**Locating a prescribed bulk modulus among crystals that contain indium**

Task: among 12 crystals that contain indium, find one with a bulk modulus of 157.22 GPa (tolerance 4.00 GPa). Method: MACE-MPA-0, in MACE 0.3.16, one candidate per run. Values of formation energy from earlier calculations are as follows.

| candidate | structure | formation energy (eV/atom) |
|---|---|---|
| In3As2P | C222 | -0.24 |
| In2Ni3Au | I4mm | -0.04 |
| Ga3InSb2P2 | Pm | -0.19 |
| Ga5In3N8 | Pm | -0.30 |
| AlGaInN3 | Cmc2_1 | -0.63 |
| In4Ni3Pt | R3 | -0.15 |
| ScInCu2O4 | P-3m1 | -1.89 |
| In4CdAs4Se | R3m | -0.32 |
| ScAl4InN6 | Cm | -1.19 |
| Ga2In5As7 | R3m | -0.25 |
| AlGa2InSb4 | P3m1 | -0.15 |
| GaInSb2 | C222 | 0.01 |

The choice is guided by earlier results for crystals that contain indium, in which those with a higher formation energy mostly have a lower bulk modulus. The first candidate is GaInSb2. Its bulk modulus: 47.42 GPa. The result falls short of the target. Next: ScAl4InN6, whose formation energy is lower (-1.19 eV/atom). Result: 156.91 GPa. This crystal is the one sought, and the search ends.